## Crystals of two elements screened for a target band gap

Calculations with PBE+D3(BJ) (CP2K) were run on one candidate after the other to find which of 8 crystals of two elements has a band gap of 1.967 eV, with a tolerance of 0.080 eV. Before these calculations, the structures had been relaxed with PBEsol. Already available for all candidates is the mean atomic mass, as listed here.

| candidate | mean atomic mass (u) |
|---|---|
| GaSn11 (Cm) | 115 |
| Hg4Sb (R-3m) | 185 |
| AlP (wurtzite) | 29 |
| GeO2 (rutile) | 35 |
| Sb2O3 (Pccn) | 58 |
| MgCd5 (P-62m) | 98 |
| MgS (rock salt) | 28 |
| Ag3Sb (Pmmn) | 111 |

For crystals of two elements, earlier results indicate that the band gap is mostly smaller where the mean atomic mass is higher. This relation was used to choose candidates.

1. The first candidate is MgS, with a calculated band gap of 2.706 eV.
2. As the value is above the target, Sb2O3 is chosen next for its higher mean atomic mass of 58 u, and it gives 1.970 eV.

This crystal is therefore the one sought, and the search ends here.